## Maximum zone-centre phonon frequency without LO shift of WTeSe (single layer) as a function of biaxial strain in its plane

Calculations with PBEsol in VASP 6.6.1 are used to find the biaxial strain in its plane at which the maximum zone-centre phonon frequency without LO shift of WTeSe (single layer) comes to 279 cm⁻¹, allowing a deviation of 1 cm⁻¹. Calculations can be performed only at the following settings: 0, +1.2, +2.4 and +4.8 %.

The first run, at 0 %, gives 283 cm⁻¹. The search began at a setting at the edge of the range, where the value proved too high. This leaves settings on a single side, of which +2.4 % comes next. Its result is 276 cm⁻¹. On a linear estimate from the preceding two runs, the target should be met near +1.4 %. The next run is at +1.2 %, the nearest setting available, and gives 280 cm⁻¹. The deviation from the target is within the tolerance, and the search ends here.